Worked exercise: using PBE+D3(BJ) in VASP, determine the biaxial strain in the (001) plane for which the strain normal to the plane of In3Sb3Te8Se (Cm) equals −1.749 % to within 0.200 %. The calculations can be carried out only at the following settings: -1.6, -0.8, +0.8 and +1.6 %.

The opening run is made at +1.6 %, and it returns −2.184 %.
Our value is too low at this stage. Since a crystal that is stretched in a plane usually gets thinner across it, the next setting to try is +0.8 %, and it gives −1.080 %.
The search therefore ends without a setting that satisfies the tolerance. Settings +0.8 % and +1.6 % are neighbours and their results bracket −1.749 %, yet both miss it by too much. The best we can offer is +1.6 %, with −2.184 %, and a linear estimate puts the target at about +1.28 %.